Candidates are 15 crystals that contain arsenic. Want bulk modulus at 54.2 GPa, within 1.0 GPa. WC in SIESTA, one at a time. Each candidate already has a calculated mean nearest-neighbour distance. The values are below.

| candidate | mean nearest-neighbour distance (Å) |
|---|---|
| In2BiAs (P-4m2) | 2.748 |
| Si3As4 (P-43m) | 2.421 |
| CaMg2As2 (P-3m1) | 2.736 |
| Ga4As3P (P-43m) | 2.424 |
| ZnSnAs2 (I-42d) | 2.503 |
| Mg3Pb2As2O2 (I4/mmm) | 2.480 |
| MgHgSn2As4 (I-4) | 2.637 |
| Ca3AsN (Pm-3m) | 2.551 |
| Y2Be3As4 (P-6m2) | 2.328 |
| ZrAs (zinc blende) | 2.597 |
| Al2SbAs (P3m1) | 2.533 |
| In2AsP (P3m1) | 2.584 |
| GaInBiAs (Pmm2) | 2.632 |
| Ca6SbAsN2 (Fm-3m) | 2.578 |
| Li3As (P6_3/mmc) | 2.556 |

Among crystals that contain arsenic, earlier results link a larger mean nearest-neighbour distance to a lower bulk modulus in most cases. The choice follows this. First candidate: ZrAs. Bulk modulus: 81.0 GPa. Too high. Next comes In2BiAs, whose mean nearest-neighbour distance is larger at 2.748 Å. Its result is 44.7 GPa. Linear estimate: mean nearest-neighbour distance near 2.708 Å. Nearest remaining candidate is CaMg2As2, at 2.736 Å. Got 53.5 GPa. This is the one. We stop here.